**Selection of a crystal with a chosen longitudinal speed of sound from crystals that contain phosphorus**

The goal is a crystal with a longitudinal speed of sound of 4.05 km/s, within 0.10 km/s, from among 14 crystals that contain phosphorus. Each candidate is computed separately using PBE in VASP. Known values of mean atomic mass for the candidates are listed below.

| candidate | structure | mean atomic mass (u) |
|---|---|---|
| AlGaIn2P4 | P-42m | 56 |
| AlB3P4 | P-43m | 23 |
| TaP | P-62m | 106 |
| GaInSbP | P3m1 | 84 |
| AlB3SbP3 | Amm2 | 34 |
| Mg2PBr | P3m1 | 40 |
| CoReP | Pnma | 92 |
| In4SbAsP2 | R3m | 90 |
| GaInP2 | P3m1 | 62 |
| Al4GaAs4P | R3m | 51 |
| Al2SbP | P3m1 | 52 |
| NbP | NiAs type | 62 |
| In4SbP3 | Amm2 | 84 |
| Ga2InAs2P | P3m1 | 73 |

Earlier results for crystals that contain phosphorus show that those with a higher mean atomic mass mostly have a lower longitudinal speed of sound. This guides the choice.

The first candidate is Mg2PBr. Its longitudinal speed of sound comes out as 5.05 km/s.

Since the value is too high, the search moves to a higher mean atomic mass. AlGaIn2P4, with 56 u, gives 5.50 km/s.

The result for AlGaIn2P4 moved away from the target, against the rule of thumb. The mean atomic mass is evidently not all that counts. The search continues. Since the value is too high, the search moves to a higher mean atomic mass. GaInSbP, with 84 u, gives 4.10 km/s.

This crystal fulfils the condition. The search ends after three runs.